This entry records the search for a crystal, among 9 crystals of space group C2/m, with a Debye temperature of 474 K, within 10 K. The Debye temperature is calculated with PET-OMat-S in UPET 0.3.1, one candidate at a time. Previous calculations give the following values of the mean nearest-neighbour distance for the candidates.

```
candidate   mean nearest-neighbour distance (Å)
CoCu4                                    2.5149
Sr3Ir2S7                                 2.5375
Sn6Te3Se2S                               3.0319
Pb6Te3Se2S                               3.1178
Ge6Te3Se2S                               2.8404
Al8Si3C3                                 2.1100
Y2InN3                                   2.4089
Ni3Pd2                                   2.5374
Nb4CrN5                                  2.1291
```

Previous results for crystals of space group C2/m suggest that the Debye temperature is mostly lower when the mean nearest-neighbour distance is larger, and the candidates are chosen accordingly.

Nb4CrN5 is taken as the starting candidate, and its Debye temperature is found to be 539 K. Too high, so CoCu4 is tried next, with a larger mean nearest-neighbour distance of 2.5149 Å. Its result is 378 K. With the value too low, Y2InN3 is chosen next for its smaller mean nearest-neighbour distance of 2.4089 Å. The calculation returns 480 K. This is close enough to the target of 474 K, and the search concludes with this crystal after three runs.